The task is to find, among 13 crystals of space group Cm, a crystal with an effective electron mass of 0.139 mₑ, to within 0.020 mₑ. Each candidate is calculated separately with PBE in GPAW. Structure relaxation was done separately, with PBEsol, before these runs. The table below lists the band gap of each candidate from earlier calculations.

| candidate | band gap (eV) |
|---|---|
| Bi3SbTe3S3 | 0.705 |
| AlGaIn4P6 | 1.064 |
| Ga2InP3 | 1.178 |
| Al3InB2P6 | 0.459 |
| AlGa2As3 | 0.847 |
| MnCdSeS | 0.311 |
| ScAl3Ga2N6 | 3.151 |
| AlGa2As2P | 1.372 |
| Al3GaInAs5 | 0.986 |
| Cs6ZnSnS6 | 2.014 |
| Si3GeC4 | 2.291 |
| Ba3HfAl2O8 | 2.809 |
| YAlGaInN4 | 1.266 |

The search is guided by earlier results for crystals of space group Cm: where the band gap is larger, the effective electron mass is mostly larger too.

First we calculate Al3GaInAs5: the effective electron mass is 0.076 mₑ. This is too low, so the next candidate has a larger band gap: YAlGaInN4, with 1.266 eV. It gives 0.193 mₑ. Drawing a straight line through the last two results gives a band gap of about 1.137 eV for the target. Next, then, is Ga2InP3 (1.178 eV), with 0.188 mₑ. Since the value is above the target, the next choice is AlGaIn4P6, whose band gap is smaller at 1.064 eV. The result is 0.097 mₑ. The search ends without a match. Based on the results so far and the search rule, the wanted crystal should have a band gap between 1.064 eV and 1.178 eV, but none of the untried candidates falls in that range. The closest result came from AlGaIn4P6, with 0.097 mₑ.